# Solution: choosing the biaxial strain in the (0001) plane that gives LuAlO3 (R3m) its wanted band gap

Problem: at which biaxial strain in the (0001) plane does the band gap of LuAlO3 (R3m) reach 3.766 eV, within 0.010 eV? Calculations with PBE in CP2K answer this. The setting must be one of -3, -2, -1 and 0 %, as no other runs are possible.

Run one is made at -3 % and gives 3.852 eV.

Result of the first run: too high, at an extreme setting. That leaves the settings on one side only. Next: -2 %, which gives 3.766 eV.

Here the result meets the target of 3.766 eV within the tolerance, and the search is finished.